Question: which of these 13 films with (111) faces reaches a work function of 5.11 eV, within 0.05 eV? I answer it by calculating candidates one by one with PBEsol in GPAW. For each candidate I already know the mean nearest-neighbour distance from earlier calculations:

| candidate | crystal structure | film | mean nearest-neighbour distance (Å) |
|---|---|---|---|
| Zr3Cd(111) | – | 8 Å, Cd at the surface | 3.0464 |
| YGa3(111) | Cu3Au type | 12.2 Å | 2.8927 |
| MgScPd2(111) | – | 8 Å, Pd at the surface | 2.7336 |
| Fe3Ni(111) | Cu3Au type | 8.0 Å | 2.4668 |
| TiZn3(111) | Cu3Au type | 17.8 Å | 2.6751 |
| Al2Pt(111) | antifluorite | 13.6 Å | 2.5207 |
| Rb2WCl6(111) | Fm-3m | 22.7 Å | 2.6016 |
| Rh(111) | fcc | 6.6 Å | 2.6364 |
| Cu2Ru3(111) | – | 11 Å, Cu at the surface | 2.6222 |
| Mg2Zr9Cd(111) | – | 8 Å, Mg at the surface | 3.0306 |
| ScTiIr6(111) | – | 9 Å, Ti at the surface | 2.6405 |
| Ru(111) | fcc | 4.4 Å | 2.5039 |
| LiZn(111) | – | 14 Å, Zn at the surface | 2.5697 |

Among films with (111) faces, a larger mean nearest-neighbour distance has mostly gone with a smaller work function in earlier results, and this guides my choice.

First I calculate Rb2WCl6(111): 4.00 eV. To bring the value up I need a smaller mean nearest-neighbour distance, so I calculate Fe3Ni(111) (2.4668 Å) and find 5.12 eV. With this I have found the crystal for the target of 5.11 eV after two runs.